A target Debye temperature among crystals of space group P4/mmm

Among 12 crystals of space group P4/mmm, the task is to find a crystal whose Debye temperature is 458 K to within 10 K. The Debye temperature is calculated with PET-OMAD-S, in UPET, candidate by candidate.

Below is the volume per atom of each candidate, taken from earlier calculations.

| candidate | volume per atom (Å³) |
|---|---|
| TaAl3 | 16.33 |
| Sn2AsP | 22.14 |
| Al3Cu | 14.59 |
| K2IBr | 39.34 |
| V2SiC | 11.44 |
| TaCo2Rh | 12.50 |
| LaSc2S4I | 29.95 |
| Ti2NbRu3 | 14.55 |
| CsCaIBr2 | 38.82 |
| KNaH2 | 18.27 |
| TiAlMo2 | 15.32 |
| MgHgS2 | 19.03 |

For crystals of space group P4/mmm, earlier data link a larger volume per atom to a lower Debye temperature in most cases, and this steers the selection.

Starting with TaAl3, the calculated Debye temperature is 304 K. That is too low. The next candidate has a smaller volume per atom: TaCo2Rh (12.50 Å³), which gives 464 K. Close enough to 458 K, so this crystal is the one looked for.